Finding the pressure at which ZrInCu2 (Heusler) reaches a given density

Problem: find the pressure for which the density of ZrInCu2 (Heusler) equals 9.125 g/cm³ within a tolerance of 0.020 g/cm³. Calculations use PBEsol in VASP. Consider only 0, 2, 4, 6 and 8 GPa, since runs at any other setting are not possible here.

At 6 GPa, the calculation yields 9.021 g/cm³. With the value too low, the next setting is chosen on the side indicated by the fact that pressure raises the density. This is 8 GPa, and the result is 9.132 g/cm³. This meets the target of 9.125 g/cm³ within the tolerance. The search ends after two runs.